## CoAu (P4/mmm): the net spin moment per atom as a function of the thickness of a film with (110) faces

The aim is to find the thickness of a film with (110) faces at which CoAu (P4/mmm) has a net spin moment per atom of 0.960 μB, to within 0.004 μB. Each run uses PBE in GPAW. No setting other than 3.9, 5.9, 7.8 and 9.8 Å is available for a run.

Starting at 3.9 Å, the calculation returns 1.025 μB. A value too high at the extreme setting leaves settings on one side only. Of these, 7.8 Å comes next. Its result is 0.957 μB. This is within the tolerance, and the search ends.